### ZnCdSi2O6 (R3): finding the strain along [1-100] under uniaxial stress that gives a chosen band gap

This section determines the strain along [1-100] under uniaxial stress at which ZnCdSi2O6 (R3) attains a band gap of 2.879 eV, with a tolerance of 0.004 eV. All runs use PBEsol in VASP 6.6.1. Runs are possible at 0, +1, +2 and +3 % and at no other setting.

At 0 %, the calculation yields 2.963 eV. The opening run sat at one end of the range of settings. Its value is too high. This leaves only the settings on one side. The search continues with +2 %, which yields 2.915 eV. A linear estimate from the last two runs puts the target near +3.5 %. We run at +3 %, the closest available setting, and obtain 2.879 eV. The tolerance is satisfied. The search therefore ends.